At which strain along [001] under uniaxial stress does the uniaxial stress of V2ZnO6 (C2/m) reach 0.439 GPa, within 0.100 GPa? Calculations with SevenNet-0+D3(BJ) in SevenNet answer this. Values are available at -2, -1, +1 and +2 %. Other settings have no entries.

We start at −1 %. This gives −0.685 GPa. The last value was too low. It is known that more stretching needs more tensile stress. The next run therefore uses +1 %, and the result is 0.083 GPa. A linear estimate from the last two runs gives about +1.9 %. We run at the nearest setting, +2 %, and get 0.394 GPa. This matches the target of 0.439 GPa within the tolerance. The search stops after three runs.